The aim is to find the biaxial strain in the (001) plane at which the maximum zone-centre phonon frequency without LO shift of SiGe2 (C2/m) reaches 450.97 cm⁻¹, within 0.80 cm⁻¹. Calculations with PBEsol in GPAW 26.7.0 answer this. Runs were possible only at the settings -0.5, 0, +0.5 and +1 %.

Run one is at 0 %, with a result of 461.75 cm⁻¹.

This is too high. One run does not show which direction to go, so a second run is made at -0.5 %. It gives 467.05 cm⁻¹.

By a linear estimate, the target lies at roughly +1.02 %. The run is made at +1 %, the nearest available setting. It returns 451.03 cm⁻¹.

This value meets the target of 450.97 cm⁻¹ within the tolerance. The search is complete.